The goal is a mean nearest-neighbour distance of 2.681 Å for ZnTe (zinc blende), within 0.001 Å. We vary the biaxial strain in the (001) plane and calculate with PBE in Quantum ESPRESSO 7.5. Calculations are available only at 0, +0.75, +1.5 and +2.25 %.

At 0 %, the result is 2.675 Å. The current result is too low. It is known that stretching a crystal usually moves its atoms apart. The search therefore moves to +1.5 %, which gives 2.687 Å. A straight line through the last two runs reaches the target at about +0.75 %. The nearest available setting is +0.75 %. It gives 2.681 Å. This is within the tolerance of the target, so the search stops.